**Al2PtRh (P4/mmm): density of states near the Fermi level against biaxial strain in the (001) plane**

At which biaxial strain in the (001) plane does the density of states near the Fermi level of Al2PtRh (P4/mmm) reach 0.50 states/eV per atom, within 0.01 states/eV per atom? Calculations with PBEsol in VASP 6.6.1 answer this. We can run the calculation at -2.25, -1.5, -0.75 and 0 % only.

The calculation at 0 % comes first. It gives 0.40 states/eV per atom. The first value was too low, and it came from an end setting. Only one direction is open. The next run uses -0.75 % and gives 0.42 states/eV per atom.

The last step went the right way, but not far enough. The next run is at -1.5 %, further on. It gives 0.50 states/eV per atom. This is within the tolerance. The search ends.